# Minimum direct gap across crystals of four elements: locating a match

One candidate at a time, PBEsol calculations in CP2K give the minimum direct gap of 14 crystals of four elements until one reaches 1.84 eV, within 0.10 eV. Known from earlier calculations, the formation energy values of the candidates are as follows.

```
candidate           formation energy (eV/atom)
LuScTa2O8 (I-4m2)                       -3.151
SiGe2SnO8 (Immm)                        -1.813
Ca2TaGaO6 (I4/m)                        -2.888
HfZn2SiO6 (R3)                          -2.452
LaSc2BiO6 (R32)                         -2.929
NaLaTi2O6 (Fm-3m)                       -3.086
ScCuW2O8 (C2/c)                         -2.346
Ba2ZrHfO6 (P4/mmm)                      -3.456
TiSi2SnO8 (Immm)                        -2.426
Zr2HfTiO8 (C2/m)                        -3.398
Sc2AlIn3N6 (Pmm2)                       -0.774
CsScTeSe (Pmm2)                         -1.151
LaAlCu2O4 (C2/m)                        -1.975
AlInCdO4 (R3m)                          -1.914
```

Earlier results for crystals of four elements show that a higher formation energy mostly goes with a smaller minimum direct gap. This guides the choice.

Starting with HfZn2SiO6 gives 3.34 eV.

To bring the value down, the next candidate has a higher formation energy: CsScTeSe (-1.151 eV/atom). It returns 1.52 eV.

Too low. A crystal with a lower formation energy comes next: SiGe2SnO8, at -1.813 eV/atom. It gives 1.35 eV.

The result for SiGe2SnO8 moved away from the target, against the rule of thumb. Formation energy is not all that counts. To bring the value up, the next candidate has a lower formation energy: ScCuW2O8 (-2.346 eV/atom). It returns 0.97 eV.

The rule of thumb fails for ScCuW2O8, whose result drifted from the target. More than formation energy is at work. To bring the value up, the next candidate has a lower formation energy: TiSi2SnO8 (-2.426 eV/atom). It returns 1.84 eV.

With this result, the crystal sought is identified.